Biaxial strain in the (0001) plane and the strain normal to the plane of Ca6MgTl (R-3m)

Question: at which biaxial strain in the (0001) plane does the strain normal to the plane of Ca6MgTl (R-3m) reach 2.81 %, within 0.20 %? Answered by calculations with SevenNet-l3i5 in SevenNet. The admissible settings are -3, -1.5, +1.5 and +3 %, and no others.

Run 1 (+3 %): -1.32 %. The value so far is too low. Since a crystal that is stretched in a plane usually gets thinner across it, the next setting is +1.5 %, on the side this indicates. It gives -0.76 %. The last step went the right way but not far enough, so -1.5 %, further on, is next. It gives 1.08 %. A straight line through the last two runs reaches the target at about -4.3 %. The nearest available setting is -3 %, which gives 2.78 %. That meets the target of 2.81 % within the tolerance, so no further run is needed.

The following table gives every run above, in chronological order.

```json
[
  {"strain (%)": 3, "normal strain (%)": -1.32},
  {"strain (%)": 1.5, "normal strain (%)": -0.76},
  {"strain (%)": -1.5, "normal strain (%)": 1.08},
  {"strain (%)": -3, "normal strain (%)": 2.78}
]
```